This search goes through 12 crystals of space group P-42m until one reaches an estimated Vickers hardness of 11.28 GPa within 0.40 GPa. Calculations use PET-OMAD-S in UPET, one candidate at a time.

Earlier calculations give the following values of bulk modulus for the candidates.

```
candidate   bulk modulus (GPa)
Ga2In2Sb3P                49.8
Al6GaBAs8                 72.2
Al6GaBN8                 208.5
Ga4SbAs2P                 62.0
Al2GaInN4                173.5
In4Sb2AsP                 48.4
Si5Ge2C                  101.6
Si14GeSn                  82.1
AlGa2InAs4                60.6
AlGaIn2Sb4                43.9
Al4AsPN2                 115.6
Al6GaBP8                  88.6
```

For crystals of space group P-42m, earlier results link a higher bulk modulus to a higher estimated Vickers hardness in most cases. This trend guides which candidate is tried next.

The search begins with Ga2In2Sb3P, whose estimated Vickers hardness is 3.45 GPa.

The value falls short. Al2GaInN4, with a higher bulk modulus of 173.5 GPa, is tried next and gives 13.16 GPa.

That is too high, so a crystal with a lower bulk modulus comes next: Al4AsPN2, with a bulk modulus of 115.6 GPa. It gives 9.89 GPa.

Status: no hit. The results collected so far and the search rule narrow the bulk modulus of the wanted crystal to between 115.6 GPa and 173.5 GPa. None of the candidates not yet run lies inside this window. The closest value was 9.89 GPa, for Al4AsPN2.